We determine, through calculations with PBE in VASP 6.6.1, the biaxial strain in the (001) plane at which the strain normal to the plane of ZrHf2NbO8 (Pmm2) equals 1.11 % within 0.10 %. Only the settings -2, -1, +1 and +2 % were available for the calculations, and any answer must be drawn from them.

A first calculation at −1 % gives 0.50 %.

The value so far was too low. Because a crystal that is stretched in a plane usually gets thinner across it, the next run used −2 %, which gave 1.09 %.

This meets the target of 1.11 % within the tolerance, and the search stops.